Task: find the biaxial strain in the (0001) plane at which the minimum direct gap of SiC (P6_3mc) reaches 4.326 eV within 0.005 eV, using HSE06@PBE calculations in GPAW 26.7.0. The geometries come from an earlier relaxation with PBEsol. The available settings are -2.4, -1.6, -0.8 and 0 %, and no others.

Start at 0 %, which gives 4.421 eV.

With the extreme setting the value is too high, which leaves settings on one side only. -0.8 % comes next and gives 4.395 eV.

Drawing a straight line through the last two results gives roughly -2.92 %. The closest setting, -2.4 %, yields 4.326 eV.

This is within the tolerance of the target, so the search ends.